Screening minimum direct gaps of crystals of space group Pmn2_1

The aim is a minimum direct gap of 2.5 eV, within 0.1 eV, among 12 crystals of space group Pmn2_1. Each candidate gets its own HSE06@PBE calculation in GPAW. For the structures, a prior PBE+D3(BJ) relaxation was used. Already available for every candidate is the mean atomic mass, listed here.

```
candidate  mean atomic mass (u)
Al2PCl                       30
SnO                          67
BiSbSe2I2                   124
CdS5                         45
CdSe5                        85
WMoSe3S                      91
Sb4Se3S3                     82
AlAuSe2                      95
Sb4Te3Se3                   111
Sb4Se5S                      91
In2PBr                       85
NbAsO4                       39
```

Among crystals of space group Pmn2_1, a higher mean atomic mass has mostly gone with a smaller minimum direct gap in earlier results, so the choice is made with that in mind.

Starting with AlAuSe2, the result is 1.0 eV. Since this falls short, a candidate with a lower mean atomic mass is chosen: CdS5 (45 u), which returns 1.8 eV. Below target, so the next pick is Al2PCl, whose mean atomic mass, 30 u, is lower. Result: 2.5 eV. This is the crystal we were looking for, so the search stops here.